**Matching a wanted density within crystals that contain oxygen**

We search 15 crystals that contain oxygen for a density of 7.7 g/cm³, within 0.2 g/cm³. Each candidate is calculated in turn with CHGNet 0.3.0 in the chgnet package.

Each candidate is listed below with its known mean atomic mass.

<table>
<tr><th>candidate</th><th>structure</th><th>mean atomic mass (u)</th></tr>
<tr><td>YAlBi2O6</td><td>P4/mmm</td><td>62.98</td></tr>
<tr><td>LiLa2FeO6</td><td>R-3</td><td>43.66</td></tr>
<tr><td>ZrHfO4</td><td>P4/mmm</td><td>55.62</td></tr>
<tr><td>Sr3HfNb2O9</td><td>P4/mmm</td><td>51.41</td></tr>
<tr><td>HfV3O8</td><td>P2/m</td><td>38.28</td></tr>
<tr><td>SnO2</td><td>P4_2/nmc</td><td>50.24</td></tr>
<tr><td>BaTiO3</td><td>P4mm</td><td>46.64</td></tr>
<tr><td>Sr2CaMoO6</td><td>Fm-3m</td><td>40.73</td></tr>
<tr><td>Mg3CdO4</td><td>Pm</td><td>31.17</td></tr>
<tr><td>NbMoO5</td><td>I4mm</td><td>38.41</td></tr>
<tr><td>LaScHf2O7</td><td>C2</td><td>59.35</td></tr>
<tr><td>SnSiO4</td><td>Cmmm</td><td>35.13</td></tr>
<tr><td>Zr2NbAlO8</td><td>I-4</td><td>35.86</td></tr>
<tr><td>AlFeO3</td><td>R3c</td><td>26.16</td></tr>
<tr><td>Cu4O3</td><td>I4_1/amd</td><td>43.17</td></tr>
</table>

Among crystals that contain oxygen, earlier results link a higher mean atomic mass to a higher density in most cases. This guides the search.

The search begins with HfV3O8, which gives a density of 5.8 g/cm³.

The value falls short of the target. A higher mean atomic mass is called for. Sr3HfNb2O9 has 51.41 u and gives 6.1 g/cm³.

This is too low. So a crystal with a higher mean atomic mass is next: YAlBi2O6, with a mean atomic mass of 62.98 u. It gives 7.6 g/cm³.

This is the crystal that was sought.